At which pressure does the change in volume per atom of Pd2Pt2Si3Ge (Pm) reach -9.094 %, to within 0.300 %? Calculations with PBEsol in SIESTA can answer that. Not every setting is open to calculation. Runs can be carried out at 5, 10, 15 and 20 GPa only.

Starting at 5 GPa, the calculation gives -2.728 %. With the first run at a limit of the range and its value too high, the remaining candidates all lie on one side. Trying 10 GPa next gives -5.087 %. A straight line through the last two runs reaches the target at about 18.5 GPa. The nearest available setting is 20 GPa, which gives -8.938 %. With that, the target of -9.094 % is met within the tolerance after three runs.

Here are all of those runs side by side, in the order in which they were carried out.

```
pressure (GPa)  change in volume (%)
5                             -2.728
10                            -5.087
20                            -8.938
```